## A hunt through films that contain selenium for a target ionisation energy

Here the goal is an ionisation energy of 4.741 eV, to within 0.040 eV, and the candidates are 8 films that contain selenium. Using BEEF-vdW in VASP 6.6.1, we calculate them one at a time. Before these calculations, the structures had been relaxed with HSE06.

We can start from earlier results, which give the following values of band gap for the candidates.

```
candidate,crystal structure,film,band gap (eV)
Ba2HfSe4(100),I4/mmm,12.8 Å,0.778
Pb2TeSe(010),C2/m,4.4 Å,1.319
SrAlGaSe4(101),P4/nbm,12.0 Å,1.946
Sr5TeSe4(001),I4/m,9.4 Å,2.366
InHgPSe(11-20),R3m,8.4 Å,1.018
Zn4CdTe4Se(100),Imm2,8.6 Å,1.659
Mg2Cd3Te3Se2(010),Cm,8.9 Å,1.842
SnPb4TeSe4(010),R3m,8.7 Å,0.943
```

For films that contain selenium, earlier results show that band gap and ionisation energy tend to rise together: a larger band gap mostly means a higher ionisation energy. We use this to pick the next candidate. The first candidate is SrAlGaSe4(101), with an ionisation energy of 5.984 eV. The value lies above the target. A crystal with a smaller band gap should help, so Ba2HfSe4(100) (0.778 eV) is next, giving 4.659 eV. The linear estimate from the last two results is a band gap of about 0.850 eV. That makes SnPb4TeSe4(010), with 0.943 eV, the nearest remaining match, and it gives 4.734 eV. This crystal fits the target of 4.741 eV, and the search ends here.